Here is how I found the biaxial strain in the (001) plane at which LiMnPO4 (Pnma) has a maximum atomic spin moment of 4.17 μB, to within 0.01 μB. All runs were done with PBE in Quantum ESPRESSO 7.5. I should add that I can only run the calculations at -2.4, -1.2, 0, +1.2 and +2.4 % and at nothing in between.

My starting point was +1.2 %, and the result there was 4.19 μB. This was above the target, but with only one run I could not tell which direction to take, so I tried 0 % next and got 4.17 μB. Since this lies within the tolerance, the search was complete after two runs.